Search among crystals that contain calcium for a crystal with a given effective hole mass

The aim is to find, among 14 crystals that contain calcium, a crystal whose effective hole mass is within 0.050 mₑ of 1.266 mₑ. Each candidate is calculated in turn with PBEsol in VASP. Previously calculated band gaps of the candidates are given in the table below.

| candidate | band gap (eV) |
|---|---|
| CaYScTe2Se2 (P2/m) | 0.5 |
| Ca5Se4O (I4/mmm) | 1.6 |
| CaZn2CdO4 (Amm2) | 0.8 |
| CaZn2Cd3S6 (P3m1) | 1.4 |
| CaAg2S2 (P-3m1) | 0.8 |
| Ca3ZrTi2O9 (P-3m1) | 2.3 |
| Ca4ZnO5 (R-3m) | 3.2 |
| BaCa2Sb2 (P-3m1) | 1.1 |
| Ca2BrCl3 (Pm) | 4.8 |
| CaMg2Sb2 (P-3m1) | 0.7 |
| CaCd2C3N6 (C2/m) | 2.6 |
| Ca2PbO4 (Pbam) | 1.5 |
| CaLa3As3S (P-6m2) | 0.5 |
| CaZnO2 (R3m) | 1.5 |

Since earlier results for crystals that contain calcium show that a larger band gap mostly goes with a larger effective hole mass, the choice follows this trend.

The first candidate, CaLa3As3S, gives 0.323 mₑ. A larger band gap should raise the result, so CaCd2C3N6 (2.6 eV) is calculated next, giving 1.349 mₑ. A straight line through the last two points gives a band gap of about 2.4 eV. We take Ca3ZrTi2O9, whose band gap of 2.3 eV is nearest among those left, and obtain 1.300 mₑ. This result is within tolerance of the target, so this is the crystal sought.